Finding the share of Br replaced by Cl at which CsLiBr2 (P4/nmm) reaches a set density

At which share of Br replaced by Cl does the density of CsLiBr2 (P4/nmm) come to 3.537 g/cm³? The tolerance is 0.030 g/cm³. Runs are done with PBE in VASP. The available settings are 0, 25, 50, 75 and 100 %. No others can be run.

At 0 %, the first calculation gives 3.595 g/cm³. Run one was at an extreme setting. The value was above the target. Only one direction is left to search. 50 % was tried next. Result: 3.278 g/cm³. Since the target is between the values at 0 % and 50 %, the run goes to 25 %. It gives 3.436 g/cm³. The target 3.537 g/cm³ lies between the results for 0 % and 25 %. These two are neighbours among the available settings. Both results are outside the tolerance. The closest is 0 %, at 3.595 g/cm³. Linear interpolation puts the target at about 9 %.